The mean nearest-neighbour distance of Tl6BiSb5 (P-4m2) was to be brought to 2.9437 Å, within 0.0006 Å, by choice of the strain along [100] under uniaxial stress. The runs used PBE in the unnamed code. No runs were possible between or beyond the listed settings, which were -3, -2, -1 and 0 %.

The run at -1 % came first and gave 2.9480 Å.
The result up to this point was too high, and stretching a crystal usually moves its atoms apart. The search therefore went on with -2 %, which gave 2.9440 Å.
With this the target was reached within the tolerance. The search took two runs in total.